This workflow looks for the pressure that brings the lattice parameter a of AlCo (CsCl type) to 2.757 Å, allowing a deviation of 0.003 Å, and answers the question with EAM calculations in LAMMPS 22 Jul 2025. Runs are possible only at the following settings: 0, 3, 6, 9 and 12 GPa.

A first calculation at 6 GPa yields 2.764 Å. The value obtained so far is too high. Because pressure usually shortens the lattice parameters, the search moves to 12 GPa, which gives 2.735 Å. Since the results at 6 GPa and 12 GPa bracket the target, the workflow continues at 9 GPa, which lies between them, and obtains 2.749 Å. The settings 6 GPa and 9 GPa are neighbours among those available, and the target of 2.757 Å lies between their results, yet neither result falls within the tolerance. The closest is 6 GPa, with 2.764 Å. A straight line between the two results reaches the target at about 7.4 GPa.